At what biaxial strain in the (10-10) plane does the density of MgZn5O6 (R3) come to 5.054 g/cm³, within 0.010 g/cm³? This is settled by calculations with MACE-MPA-0+D3(BJ) in MACE. No settings other than -3, -1.5, 0, +1.5 and +3 % were accessible to the calculations.

A first calculation at 0 % gives 5.117 g/cm³. The result is too high, and because stretching a crystal usually lowers its density, the search moves to +3 %, where the value is 4.973 g/cm³. A linear estimate from the last two runs puts the target near +1.3 %. The closest setting available is +1.5 %, which gives 5.048 g/cm³. With 5.048 g/cm³ at +1.5 %, the target is met after three runs.